**Finding a crystal with a given band gap among crystals of space group I-42m**

Using PBEsol in the unnamed plane-wave code, we calculate the band gap of 12 crystals of space group I-42m one at a time until we find one that reaches 1.82 eV within 0.09 eV. Before starting, we list the formation energy of each candidate, which is known from earlier calculations.

| candidate | formation energy (eV/atom) |
|---|---|
| Pd4PtRuSi6 | -0.2234 |
| SrTiAl2O6 | -2.8972 |
| SrZr2PbO6 | -2.9450 |
| AlFe6PN2 | -0.4036 |
| Ca2GaAgTe4 | -0.7252 |
| CdAu2SnTe4 | -0.1139 |
| NaMg2AlTe4 | -0.7116 |
| Ag2HgSiTe4 | -0.0636 |
| AlGaCu2S4 | -0.7233 |
| Si2GeSn5 | 0.0937 |
| Zn2AlAgSe4 | -0.6138 |
| MgAg2SnS4 | -0.5456 |

Our choice is guided by earlier results for crystals of space group I-42m, in which a higher formation energy mostly went along with a smaller band gap.

Beginning with MgAg2SnS4, we find a band gap of 0.42 eV.

To raise the result, a candidate with a lower formation energy is selected: SrZr2PbO6 (-2.9450 eV/atom), giving 3.34 eV.

As the last result is too high, we pick Ca2GaAgTe4, whose formation energy of -0.7252 eV/atom is higher, and find 1.20 eV.

As the last result is too low, we pick SrTiAl2O6, whose formation energy of -2.8972 eV/atom is lower, and find 1.43 eV.

So the search comes to an end without finding the crystal. If the guiding rule holds, its formation energy ought to lie between -2.9450 eV/atom and -2.8972 eV/atom, and the results gathered so far agree with that, but no candidate we have not yet tried has a formation energy in this range. The closest value we obtained was 1.43 eV, for SrTiAl2O6.